Runs with PBE in GPAW 26.7.0 determine the share of Zn replaced by Mg at which Zn4SeS3 (Amm2) has a band gap of 2.3 eV, within 0.1 eV. Runs are possible at 0, 25, 50 and 75 % only.

The initial setting is 50 %, and the result is 2.1 eV.

This is below the target. One run does not show which way to move, so a second run follows at 75 %. It gives 2.4 eV.

This lies within the tolerance, so the search stops here.

An interpolation between the runs puts the exact value of 2.3 eV near 66.7 %.